Target: a volume per atom of 13.560 Å³ for AlB3P4 (P-43m), within 0.020 Å³. The setting varied is strain along [111] under uniaxial stress, and each run uses LDA in GPAW. Calculations are restricted to 0, +1.5, +3 and +4.5 %, with no values in between.

A first run at +4.5 % yields 13.829 Å³. Current value: too high. As stretching a crystal usually gives it more volume, the search turns to +3 %, which returns 13.689 Å³. By a linear estimate the target lies at about +1.6 %. The nearest setting is +1.5 %, and it returns 13.552 Å³. The result is close enough to the target, and no further runs are needed.